At which share of Al replaced by Ti does the lattice parameter c of Al2O3 (R-3c) reach 13.86 Å, within 0.05 Å? Calculations with SevenNet-0 in SevenNet answer this question. Calculations can only be run at 0, 25, 50, 75 and 100 %.

A first run at 100 % results in 14.09 Å.

A value that is too high, from a first run at an extreme setting, leaves settings on one side only. Next in line was 75 %, which gave 13.84 Å.

Since the result falls within the tolerance of the target, the search ends.

An interpolation between the runs places exactly 13.86 Å at about 77.0 %.